For Si3Ge3N8 (R3), the biaxial strain in the (0001) plane is sought at which a mean nearest-neighbour distance of 1.7607 Å is obtained, with a tolerance of 0.0010 Å. All runs were carried out with PBEsol in GPAW. Runs are possible at -3.6, -2.4, -1.2 and 0 % only, and no other settings were considered.

Starting at 0 %, the calculation yields 1.7711 Å. It is known that stretching a crystal usually moves its atoms apart. With the value so far too high, −2.4 % was therefore calculated next, giving 1.7520 Å.

A linear estimate from the last two runs places the target at about −1.3 %. The calculation is therefore performed at −1.2 %, the closest available setting, and yields 1.7612 Å. This result meets the target within the tolerance. The search was accordingly concluded, three runs having been made in all.